The search ran over 8 crystals that contain niobium, looking for a density of states near the Fermi level of 1.033 states/eV per atom within 0.030 states/eV per atom. Candidates were calculated one after another with revPBE in GPAW. From earlier calculations we already had the volume per atom of each candidate, listed below.

| candidate | structure | volume per atom (Å³) |
|---|---|---|
| NbC | rock salt | 11.33 |
| NbAs | rock salt | 18.52 |
| NbP | zinc blende | 21.99 |
| Ta2NbVC2 | P3m1 | 13.47 |
| TaNbN | P3m1 | 13.78 |
| NbC | P6_3/mmc | 13.30 |
| TiNbC2 | P4/mmm | 10.86 |
| NbMo2 | P-3m1 | 16.57 |

Earlier work on crystals that contain niobium had shown that a larger volume per atom mostly meant a higher density of states near the Fermi level, so we chose accordingly.

The search began with Ta2NbVC2, at 0.361 states/eV per atom. With the result below the target, we chose NbP, which had a larger volume per atom at 21.99 Å³, and got 1.109 states/eV per atom. To bring the value down, the next pick had a smaller volume per atom. It was NbAs, whose volume per atom was 18.52 Å³, and the result was 0.929 states/eV per atom. We stopped the search without a match. Going by the rule that guided it and what we had already computed, the volume per atom had to land between 18.52 Å³ and 21.99 Å³ to reach 1.033 states/eV per atom. No candidate we hadn't tried yet sat in that window. Of everything we ran, NbP came closest, with 1.109 states/eV per atom.